**Screening crystals of four elements by shear modulus**

From 13 crystals of four elements, find one with a shear modulus of 97 GPa, to within 4 GPa. Candidates are calculated singly with PBEsol in VASP 6.6.1. For each candidate, earlier calculations provide the mean nearest-neighbour distance:

```
candidate           mean nearest-neighbour distance (Å)
ScAlIn2N4 (R3m)                                    2.21
Mg2SiGeAs4 (I-4)                                   2.43
MgZn2CdS4 (I-42m)                                  2.37
SrCaOsH6 (F-43m)                                   1.92
BaTaSbO6 (F-43m)                                   2.07
Cd4Te2SeS (Pmm2)                                   2.64
BaTaNO2 (P4mm)                                     2.13
K4Li4Te3S (I4mm)                                   2.88
NaYSO (Pmm2)                                       2.33
Al2InB3N6 (P31m)                                   1.66
Ga4Te2Se3S (Cm)                                    2.41
Ba2Mg4Bi3As (Cm)                                   2.95
BaNaZr2O6 (P4/mmm)                                 2.25
```

Earlier results for crystals of four elements show that those with a larger mean nearest-neighbour distance mostly have a lower shear modulus. This guides the choice of the next candidate.

For BaTaSbO6, the first candidate, the calculation gives 119 GPa. Since the value is too high, the search moves to a larger mean nearest-neighbour distance. The choice is BaNaZr2O6 (2.25 Å), which gives 74 GPa. A straight line through the last two results puts the target at a mean nearest-neighbour distance of about 2.16 Å. Of the crystals left, BaTaNO2 comes nearest (2.13 Å) and gives 98 GPa. Since this result meets the target within the tolerance, this crystal is the answer.